**Which of the point defects in crystals that contain selenium has the wanted change in volume per atom?**

This search covers 12 point defects in crystals that contain selenium. The target is a change in volume per atom of -2.541 %, within 0.200 %. We run PBE+D3(BJ) in GPAW for one candidate at a time.

The table below shows the distance to the site's neighbours for each candidate. These values come from earlier calculations.

| candidate | crystal structure | defect | mean distance to neighbours (Å) |
|---|---|---|---|
| GaIn3Se4 | P3m1 | Sn-doped, cell of 32 atoms | 2.7544 |
| Ga4TeSe2S | P3m1 | 6.25% Sn | 2.6572 |
| NbSeS | P-6m2 | Mo-doped, cell of 24 atoms | 2.4364 |
| GaIn3Se2S2 | P3m1 | 8.33% Ge | 2.4775 |
| TaMo3Se3S5 | Pm | 20% Cl | 2.4868 |
| Hf2Sn3Se3S7 | P3m1 | 14.3% P | 2.6150 |
| Hf5Se4S6 | P3m1 | Zr-doped, cell of 45 atoms | 2.5645 |
| Ti2TeSe2S | P-3m1 | 25% P | 2.3859 |
| Sn3Se4S2 | P3m1 | Sb-doped, cell of 36 atoms | 2.7513 |
| V2SeS3 | P3m1 | Br-doped, cell of 24 atoms | 2.5511 |
| Ge5Se3S7 | P3m1 | Te-doped, cell of 60 atoms | 2.7772 |
| Se | P3_121 | P-doped, cell of 27 atoms | 2.3274 |

Which candidate comes next? For point defects in crystals that contain selenium, earlier results help. A larger distance to the site's neighbours there mostly means a larger change in volume per atom.

The first candidate is Te-doped Ge5Se3S7. The calculation gives 0.578 %.

The result is too high, so we go to a smaller distance to the site's neighbours. The next candidate is GaIn3Se2S2 with 8.33% Ge (distance to the site's neighbours 2.4775 Å). We get -0.247 %.

This is too high. So we pick a crystal with a smaller distance to the site's neighbours: P-doped Se, with 2.3274 Å. It gives -2.637 %.

This is the crystal we were looking for.